Target phonon-limited electron mobility at 300 K among crystals that contain oxygen

This page records a search among 8 crystals that contain oxygen for a phonon-limited electron mobility at 300 K of 203.92 cm²/(V s), with a tolerance of 10.00 cm²/(V s). Each candidate is calculated in turn with r2SCAN in VASP 6.6.1. Mobilities combine HSE06 bands (VASP) with GGA electron–phonon couplings (Quantum ESPRESSO). The effective electron mass of each candidate is already known from earlier calculations and is listed below.

| candidate | structure | electron mass (mₑ) |
|---|---|---|
| MgCdO2 | Pmmn | 0.25 |
| InAsO3 | R3m | 0.48 |
| Zn3CdO4 | R-3m | 0.19 |
| ZnO | P4_2/mnm | 0.20 |
| SnO2 | rutile | 0.21 |
| AlAgO2 | P6_3/mmc | 0.52 |
| HfGeO3 | R3m | 0.64 |
| GaAgO2 | R-3m | 0.35 |

The choice is guided by earlier results for crystals that contain oxygen, in which candidates with a larger effective electron mass mostly have a lower phonon-limited electron mobility at 300 K.

We start with Zn3CdO4, which gives 430.86 cm²/(V s). Since the value is too high, a crystal with a larger effective electron mass comes next. That is InAsO3, at 0.48 mₑ, and it yields 59.31 cm²/(V s). The linear estimate from the last two results is an effective electron mass of about 0.37 mₑ. The closest remaining candidate is GaAgO2, at 0.35 mₑ, which gives 252.31 cm²/(V s). Outcome: no match. The effective electron mass being sought should lie between 0.35 mₑ and 0.48 mₑ, judging by the results and the rule behind the search, yet no untried candidate has an effective electron mass in that interval. The best we managed was 252.31 cm²/(V s), for GaAgO2.